### Finding the thickness of a film with (11-20) faces for a target electron affinity in Be2CdHgS4 (P3m1)

The goal is the thickness of a film with (11-20) faces at which Be2CdHgS4 (P3m1) has an electron affinity of 3.62 eV, to within 0.01 eV. Runs use PBE+D3(BJ) in SIESTA 5.4.2. The geometries used here were relaxed with PBEsol in a separate step. Only the settings 3.7, 5.6, 7.5 and 9.3 Å are available for runs.

The first run, at 3.7 Å, gives 3.26 eV. Since the first run already sat at the end of the range and fell short of the target, only settings on one side are left. Next is 7.5 Å: 3.60 eV. The last step went the right way but not far enough, so the next run is at 9.3 Å. It gives 3.62 eV. That is close enough to the target of 3.62 eV, and no further runs are needed.